Let's find the biaxial strain in the (001) plane at which the minimum direct gap of LuTaSi2O8 (I-4) hits 3.45 eV, within 0.02 eV. We use VASP with PBE for each run. The settings we can run are -1.2, 0, +1.2 and +2.4 %, and those are the only ones available to us.

Starting at 0 %, we get 3.49 eV. That is too high, and from one run we can't tell which way to go. So we try +1.2 % as well, which gives 3.39 eV. There is no setting left to try. Between 0 % and +1.2 %, which are neighbours, the result passes 3.45 eV, but both runs fall outside the tolerance. We report 0 % as the closest, with 3.49 eV, and note that a straight line between the two results gives about +0.5 %.